# Finding the thickness of a film with (100) faces that gives InSb (I-4m2) a chosen work function

This search looks for the thickness of a film with (100) faces at which the work function of InSb (I-4m2) equals 4.35 eV, to within 0.01 eV. All runs are done with PBE in GPAW 26.7.0. The available settings are 9, 11.9, 14.9 and 17.9 Å, and no others can be run.

Starting at 11.9 Å, the calculation gives 4.23 eV. The result is too low, but a single run does not show the direction. The next run, at 14.9 Å, gives 4.22 eV. The direction was wrong. Going to the other side, at 9 Å, the calculation gives 4.35 eV. This result is close enough to the target, so no further run is needed.